# Density of states near the Fermi level of TiAl (WC type) as a function of biaxial strain in the (0001) plane

For TiAl (WC type), the density of states near the Fermi level is to be brought to 1.161 states/eV per atom, within 0.009 states/eV per atom, by choice of biaxial strain in the (0001) plane. Each run is a calculation with PBEsol in GPAW. Admissible settings: -3, -2, -1 and 0 %. No intermediate values can be computed.

First run: 0 %, result 1.213 states/eV per atom.
The first run used a setting at one end of the range, and its value was too high. Only settings on one side remain, so the next run uses -1 %. It gives 1.158 states/eV per atom.
This meets the target: at -1 %, the value is 1.158 states/eV per atom. The search took two runs.
By interpolation between the runs, 1.161 states/eV per atom lies at about -0.95 %.